I am searching for the share of Br replaced by Cl that brings the volume per atom of CsSnBr3 (Pnma) to 37.8 Å³, within 0.2 Å³. Each run is an HSE06 calculation in the unnamed plane-wave code. Runs are possible at 0, 16.7, 58.3, 91.7 and 100 % and at no other setting.

First setting tried: 58.3 %. Result: 35.8 Å³. Too low. With a single point I cannot tell the direction, so I tried 91.7 % as well and got 33.9 Å³.

The last two runs, joined by a straight line, point to about 23.1 %. The closest I can take is 16.7 %, which gives 37.8 Å³. That matches 37.8 Å³ within tolerance. Done.

Below is each run I described above, listed in the order of running.

```
share replaced (%)  volume per atom (Å³)
58.3                                35.8
91.7                                33.9
16.7                                37.8
```